Finding the biaxial strain in the (001) plane that gives Hg2SO4 (P2/c) the wanted volume per atom

The question was which biaxial strain in the (001) plane brings the volume per atom of Hg2SO4 (P2/c) to 16.481 Å³, give or take 0.020 Å³. I answered it with r2SCAN+D3(BJ) runs in VASP. The calculations can only be done at -1.2, 0, +1.2 and +2.4 %, so those are the values to pick from.

At +1.2 %, the result was 16.758 Å³.

The value so far is too high. We know that stretching a crystal usually gives it more volume. So I tried −1.2 % next. It gives 16.474 Å³. This lies within the tolerance of the target. The search took two runs.